The question is which of 12 crystals of space group P4mm that contain nitrogen has a lattice parameter a of 4.23 Å, within 0.05 Å. I calculated the lattice parameter a with PET-MAD-S 1.6 in UPET, one candidate at a time. These are the candidates, along with their mean atomic mass, which is already known:

| candidate | mean atomic mass (u) |
|---|---|
| In3Au3Sb2N2 | 120.69 |
| Sc2GaInN4 | 41.31 |
| Sc3Al2InN6 | 32.31 |
| In3Au3P2N2 | 102.53 |
| Ti2TaWN2 | 81.42 |
| In3Au3Bi2N2 | 138.13 |
| Zr3Nb3C2N4 | 52.70 |
| YSc2InN4 | 43.71 |
| In3Au3As2N2 | 111.32 |
| ZrHfN2 | 74.43 |
| Ba2VBiN4 | 73.83 |
| HfTi2NbN4 | 52.89 |

Looking at earlier results for crystals of space group P4mm that contain nitrogen, those with a higher mean atomic mass tend to have a larger lattice parameter a. I used that to pick candidates.

The first candidate is Ba2VBiN4, and its lattice parameter a comes out at 4.09 Å.

That's too low, so next is a crystal with a higher mean atomic mass: Ti2TaWN2, at 81.42 u. It gives 3.05 Å.

Ti2TaWN2 went in the opposite direction to what the mean atomic mass suggested, so the mean atomic mass is only a rough guide. Since the result is below the target, I picked a crystal with a higher mean atomic mass, In3Au3Sb2N2 with 120.69 u, and got 4.33 Å.

A straight-line fit to the last two points suggests a mean atomic mass of about 117.62 u. That makes In3Au3As2N2 (111.32 u) the best remaining pick, and it comes out at 4.26 Å.

This one meets the target of 4.23 Å, so the search ends here after four runs.